**Finding the share of Se replaced by S that sets the heat capacity at 300 K of BeSe (zinc blende)**

At which share of Se replaced by S does the heat capacity at 300 K of BeSe (zinc blende) reach 18.1 J/(K·mol of atoms), within 0.1 J/(K·mol of atoms)? Calculations with PBEsol in VASP answer this. Only the values 0, 25, 50, 75 and 100 % can be sampled in the calculations.

A first run at 75 % yields 18.6 J/(K·mol of atoms). The value is too high. A second run, at 100 %, is needed to see which way to go. It gives 18.1 J/(K·mol of atoms). The result is within the tolerance, so the search stops. In total we made two runs.